## Setting the pressure to reach a target mean nearest-neighbour distance in FeCoNi2 (R3m)

This section finds the pressure that gives FeCoNi2 (R3m) a mean nearest-neighbour distance of 2.3778 Å, within 0.0010 Å. All runs used PET-OMat-S as implemented in UPET. Only 0, 1.5, 3 and 6 GPa are available as settings for the runs.

A first calculation at 0 GPa yields 2.3896 Å.

The current result is too high. Because pressure usually brings the atoms closer together, the search moved to 3 GPa, which gave 2.3779 Å.

The target was 2.3778 Å, and this result is within the tolerance. The search ended after two runs.